Using PET-OMat-S in UPET, the maximum zone-centre phonon frequency without LO shift of 10 crystals that contain strontium is calculated one at a time until one comes to 517 cm⁻¹, within 30 cm⁻¹.

From earlier calculations, the mean nearest-neighbour distance of each candidate is already known. Here they are:

```
candidate      structure  mean nearest-neighbour distance (Å)
Sr3Zr3In2N2        P-4m2                               2.5573
BaSrHf2O6          Fm-3m                               2.2579
SrVP2             I4/mmm                               2.6457
SrZrAl8             C2/m                               2.7517
SrPtAs          P6_3/mmc                               2.7791
Sr2TaGaO6          Fm-3m                               2.1588
SrIn2Si2            P4mm                               2.8497
Sr2SiCO6             R32                               1.6550
SrVSb2            I4/mmm                               2.9651
SrPt2        cubic Laves                               2.9450
```

Among crystals that contain strontium, a larger mean nearest-neighbour distance has mostly gone with a lower maximum zone-centre phonon frequency without LO shift in earlier results. That helped decide which candidate to try.

First came Sr2TaGaO6. Its maximum zone-centre phonon frequency without LO shift came out at 833 cm⁻¹.

The result lies above the target. The next candidate was Sr3Zr3In2N2, with a larger mean nearest-neighbour distance of 2.5573 Å, and it gave 501 cm⁻¹.

That matches the target of 517 cm⁻¹ within the tolerance, so this is the crystal I was looking for. It took two runs to find it.